Which biaxial strain in the (0001) plane gives AlAuO2 (P6_3/mmc) a band gap of 0.61 eV, within 0.01 eV? Calculations with PBE in SIESTA settle this. We relax the crystal structures with PBEsol before these calculations. We can run the calculations only at -1, -0.5, 0, +0.5 and +1 %.

We start at +0.5 % and get 0.70 eV. Since the value is too high and one point gives no direction, we add a run at 0 %, which yields 0.68 eV. The last step goes the right way but not far enough, so we continue to -1 %. It gives 0.61 eV. We reach the target with -1 %, which gives 0.61 eV.

The following table collects the runs described above in the order in which they were carried out.

| strain (%) | band gap (eV) |
|---|---|
| 0.5 | 0.70 |
| 0 | 0.68 |
| -1 | 0.61 |